Among 14 crystals that contain rubidium, one is sought whose band gap equals 4.461 eV within 0.200 eV. The candidates are calculated one after the other with PBE in VASP 6.6.1. For each candidate, the formation energy has already been calculated. The values are as follows.

```
candidate            formation energy (eV/atom)
RbNaHI (P4mm)                           −0.7812
Rb2SeBr6 (Fm-3m)                        −1.0226
Rb3TiF7 (P4/mbm)                        −3.1549
CsRbSnBr6 (F-43m)                       −1.3294
CsRbTl2Bi4O8 (C2)                       −1.1527
RbOs2S6 (Fd-3m)                         −0.0820
RbLaRu2O6 (P4/mmm)                      −1.6898
Rb3NaLi4S4 (P-43m)                      −0.8894
Cs3Rb5Pb2Cl12 (R32)                     −1.7923
CsRb3PbCl6 (R-3c)                       −1.7762
Rb4MoS4 (P-43m)                         −0.8674
Rb2Sn2I3Cl3 (Pmmm)                      −1.1892
Cs2Rb2BrCl3 (P4mm)                      −1.8927
CsRbCl2 (P4/mmm)                        −1.9274
```

Among crystals that contain rubidium, the band gap has in earlier results mostly fallen as the formation energy rises, and the search is guided accordingly.

1. Starting with CsRbTl2Bi4O8, the calculated band gap is 2.241 eV.
2. To raise the result, the search moves to a lower formation energy: CsRbCl2, with −1.9274 eV/atom, gives 4.885 eV.
3. The last two results suggest, by a linear estimate, a formation energy of about −1.8032 eV/atom. Cs3Rb5Pb2Cl12 is closest among those left, at −1.7923 eV/atom. It yields 4.373 eV.

The search is thus complete: this crystal meets the requirement within the tolerance.